Using SIESTA with PBE, we search for the biaxial strain in the (001) plane at which ZrHfSi2O8 (I-4m2) reaches a minimum direct gap of 4.826 eV, within 0.020 eV. Calculations are available only at the following settings: -0.8, 0, +0.8 and +1.6 %.

A first run at +1.6 % yields 4.632 eV. Since the first run already sat at one end of the range of settings and its value was too low, the remaining candidates all lie on one side of it. Of these, +0.8 % comes next, and it gives 4.728 eV. If we draw a straight line through the last two results, it meets the target near −0.02 %. We run at 0 %, the closest setting available, and obtain 4.828 eV. This is within the tolerance of the target, so the search ends here.

All the runs discussed so far appear in the table below, listed in the order they were done.

```
strain (%)  minimum direct gap (eV)
1.6                           4.632
0.8                           4.728
0                             4.828
```